To find which of 13 crystals that contain niobium reaches a minimum direct gap of 1.699 eV within 0.070 eV, we ran PBEsol calculations in CP2K 2026.2, one candidate at a time.

The formation energy of each candidate was already known from earlier calculations and is listed below.

```json
[
  {"candidate": "MgTaNbO6", "structure": "P4_2nm", "formation energy (eV/atom)": -2.8557},
  {"candidate": "CsNbO3", "structure": "P4mm", "formation energy (eV/atom)": -2.4949},
  {"candidate": "TaNbO5", "structure": "Pmc2_1", "formation energy (eV/atom)": -2.7243},
  {"candidate": "Cs2TaNbO6", "structure": "Fm-3m", "formation energy (eV/atom)": -2.4397},
  {"candidate": "Li2TaNbSe6", "structure": "R3", "formation energy (eV/atom)": -0.7350},
  {"candidate": "K2NbSbO6", "structure": "P4/mmm", "formation energy (eV/atom)": -1.9696},
  {"candidate": "NbNO", "structure": "P2_1/c", "formation energy (eV/atom)": -1.8795},
  {"candidate": "Rb3NbS4", "structure": "I-42m", "formation energy (eV/atom)": -1.1779},
  {"candidate": "BaSrNb4O12", "structure": "P2/m", "formation energy (eV/atom)": -2.8888},
  {"candidate": "YNbPb2O6", "structure": "P4/mmm", "formation energy (eV/atom)": -2.1753},
  {"candidate": "HfNbNO3", "structure": "P2_1", "formation energy (eV/atom)": -2.7731},
  {"candidate": "AgNbO3", "structure": "cubic perovskite", "formation energy (eV/atom)": -1.8274},
  {"candidate": "NbFeP", "structure": "half-Heusler", "formation energy (eV/atom)": -0.7487}
]
```

The choice followed earlier results for crystals that contain niobium, in which a higher formation energy was mostly accompanied by a smaller minimum direct gap.

A first calculation for Li2TaNbSe6 gave 0.645 eV.

Too low. The next candidate, NbNO, had a lower formation energy of -1.8795 eV/atom and came out at 1.694 eV.

This was the crystal we were looking for, so the search ended after two runs.